Aim of these runs: find the share of Sb replaced by As at which the lattice parameter b of Al2InB3Sb6 (Cm) comes to 11.40 Å within 0.05 Å. Method: r2SCAN, program: the unnamed code. The settings available to me are 0, 16.7, 50, 83.3 and 100 %, and no others.

I start at 0 %, which gives 12.20 Å. The first run already sat at an end of the available settings and gave a value that is too high. Only one direction is left to try. I took 50 %, which gives 11.75 Å. Drawing a straight line through the last two results, I expect the target near 89 %. I run the closest setting, 83.3 %, and get 11.39 Å. That is within the tolerance, so I stop here after three runs.